## Volume per atom of Al8Te2Se3S3 (Cm) as a function of biaxial strain in the (100) plane

This record follows a search for the biaxial strain in the (100) plane that brings the volume per atom of Al8Te2Se3S3 (Cm) to 25.04 Å³, within 0.05 Å³. All runs used rev-vdW-DF2 in VASP 6.6.1. Results can be looked up for the settings -2.25, -1.5, -0.75 and 0 %, but not for any intermediate setting.

The first run, at 0 %, gives 25.44 Å³. Given that the value is too high and that stretching a crystal usually gives it more volume, the appropriate next setting is -1.5 %. It yields 24.94 Å³. Since the results at -1.5 % and 0 % bracket the target, we try -0.75 %, which lies between them, and get 25.20 Å³. Neither -1.5 % nor -0.75 %, which are adjacent settings, gives a result within the tolerance, although 25.04 Å³ falls between their results. Of the two, -1.5 % is closer, with 24.94 Å³. A linear estimate places the crossing at about -1.21 %.